Calculations with PBE0@PBE in GPAW are used to identify which of 12 films with (010) faces has an ionisation energy of 6.4 eV, within 0.1 eV. The candidates are treated one at a time. The crystal structures used here had previously been relaxed with PBE. The band gap of each candidate is known from earlier calculations and is listed below.

```
candidate,crystal structure,film,band gap (eV)
Na2Te(010),Pnma,9.6 Å,3.02
Si2P2O(010),Cmc2_1,12.7 Å,2.47
BaGa2As2(010),P2_1/c,15.2 Å,1.67
SnSiO4(010),Cmmm,13.0 Å,3.80
Cd4SeS3(010),Cm,8.5 Å,3.29
ZnCd2Te2S(010),Cm,8.8 Å,3.05
GaAlN2(010),Cm,6.3 Å,4.21
Mg2CdO3(010),Immm,4.5 Å,3.85
SnPb2SeS2(010),Cm,6.4 Å,1.75
Ga3SbAsP(010),Cm,4.1 Å,2.85
ZnBe3O4(010),Amm2,6.8 Å,2.85
Al3BP4(010),Cm,5.6 Å,2.14
```

Earlier results for films with (010) faces show that those with a larger band gap mostly have a higher ionisation energy. This guides the choice of candidates.

1. The search begins with Si2P2O(010), which gives 6.0 eV.
2. The result lies below the target. Moving to a larger band gap, the next candidate is Ga3SbAsP(010), at 2.85 eV, and it gives 5.9 eV.
3. The result for Ga3SbAsP(010) does not follow the rule of thumb, as it moved away from the target. The band gap is therefore not all that matters, and the search is continued. Since the value is too low, a candidate with a larger band gap follows, namely Cd4SeS3(010) with 3.29 eV. The calculation gives 7.0 eV.
4. A straight line through the last two results puts the target at a band gap of about 3.05 eV. Of the remaining candidates, ZnCd2Te2S(010) comes nearest (3.05 eV), and it gives 6.5 eV.

The result matches the target of 6.4 eV, so this is the crystal that was looked for.